Screening crystals that contain phosphorus for a target minimum direct gap

To find which of 12 crystals that contain phosphorus came to a minimum direct gap of 2.0 eV, within 0.1 eV, candidates were calculated singly in VASP with r2SCAN.

Values of formation energy from earlier calculations were available for all candidates and are given below.

```
candidate  structure  formation energy (eV/atom)
In3BAs2P2       Pmm2                       -0.14
Ca2SiSnP4        I-4                       -0.69
Ga2BP3          P3m1                       -0.28
BPSe4            I-4                       -0.14
CsCdP3O6          R3                       -1.87
Ga2BAsP2       I-4m2                       -0.24
AlTlAsP          R3m                       -0.23
AlGa4P5         Imm2                       -0.56
AlCdPS           R3m                       -0.78
Ga2InAsP2         Cm                       -0.44
In4SbAsP2      P-42m                       -0.31
In5As4P         Imm2                       -0.39
```

For crystals that contain phosphorus, earlier results indicated that the minimum direct gap was mostly smaller where the formation energy was higher. This rule guided the search.

1. CsCdP3O6 was calculated first. Its minimum direct gap was 3.8 eV.
2. A candidate with a higher formation energy was needed because the result was too high. AlCdPS, with -0.78 eV/atom, gave 2.3 eV.
3. A straight line through the last two results put the target at a formation energy of about -0.56 eV/atom. Of the remaining candidates, AlGa4P5 came nearest, at -0.56 eV/atom, and it gave 2.0 eV.

As this crystal met the target of 2.0 eV, it was taken as the result of the search.